The task: among 9 crystals that contain cadmium, find one with a volume per atom of 23.1 Å³, within 0.5 Å³. Each candidate is calculated in turn with PBE+U in VASP.

Known beforehand is the mean atomic mass of each candidate:

| candidate | structure | mean atomic mass (u) |
|---|---|---|
| Mn4CdCo3O12 | Im-3 | 35.0 |
| Gd6AlCd22 | Fm-3m | 118.7 |
| V3CdO7 | R-3 | 34.3 |
| VCd2BiO6 | Cmc2_1 | 58.1 |
| CaV2Cd2O7 | Cmc2_1 | 39.9 |
| K2CrCdF7 | Imma | 34.1 |
| Ba2Cd3Fe7O14 | C2/m | 47.2 |
| CdGeP2 | I-42d | 61.7 |
| EuCdGeSe4 | Ama2 | 93.3 |

Earlier results for crystals that contain cadmium show a trend. Those with a higher mean atomic mass mostly have a larger volume per atom. This guides the choice.

For EuCdGeSe4, the first candidate, the calculation gives 28.8 Å³.

The value is above the target. Next is CdGeP2, with a lower mean atomic mass of 61.7 u. It gives 23.2 Å³.

This is within the tolerance. It is the crystal we were looking for.